Which of 9 films with (11-20) faces has an electron affinity of 3.32 eV, within 0.09 eV? I calculate the electron affinity with r2SCAN in VASP 6.6.1, one candidate at a time. For the structures, I used the result of a relaxation with PBEsol done before these runs. The table gives the band gap of each candidate, taken from earlier calculations.

```
candidate,crystal structure,film,band gap (eV)
Ge2Sn(11-20),P-3m1,"4.2 Å, H-capped",1.9
TiSiC2(11-20),P3m1,9.7 Å,1.2
PbHCl(11-20),P6_3/mmc,5.9 Å,1.0
AgHF2(11-20),R-3m,9.3 Å,2.2
GaSbP6(11-20),R3m,7.3 Å,0.7
SiGe4Sn(11-20),P3m1,"8.2 Å, H-capped",1.3
Sc2Al5Ga3N10(11-20),–,"8 Å, Sc at the surface",2.7
Ge4SnTe4S(11-20),R3m,8.4 Å,0.8
MgBeO2(11-20),P3m1,13.5 Å,4.0
```

In earlier results for films with (11-20) faces, the electron affinity mostly went down when the band gap went up. This guides the search.

My first run is for Ge4SnTe4S(11-20), and the result is 3.98 eV. The result is above the target. Next is SiGe4Sn(11-20), with a larger band gap of 1.3 eV, which gives 3.39 eV. That matches the target of 3.32 eV within the tolerance, and I stop after two runs.